**Matching a required effective electron mass within crystals that contain cadmium**

An effective electron mass of 0.108 mₑ, to within 0.003 mₑ, is sought among 8 crystals that contain cadmium. One candidate at a time is calculated with PBEsol in the unnamed code. The table below lists the candidates together with their band gap, as obtained in earlier calculations.

```
candidate             band gap (eV)
Mg2ZnCd2Te5 (R3m)               1.0
Cd6SeS5 (P31m)                  1.0
Cd4HgS5 (Imm2)                  0.6
MgCdSeS (Pmm2)                  1.6
CdZnS2 (P3m1)                   1.2
Na4Li2CdBr8 (I4/mmm)            3.3
ZnCd2Te3 (Cm)                   0.7
Zn4CdTe4Se (Imm2)               1.0
```

The choice is guided by earlier results for crystals that contain cadmium, in which the effective electron mass is mostly larger where the band gap is larger. The search is begun with ZnCd2Te3, for which 0.063 mₑ is obtained. The value falls short of the target. Next, Cd6SeS5 is chosen for its larger band gap (1.0 eV), and 0.107 mₑ is obtained. This is the crystal that was sought, and the search ends after two runs.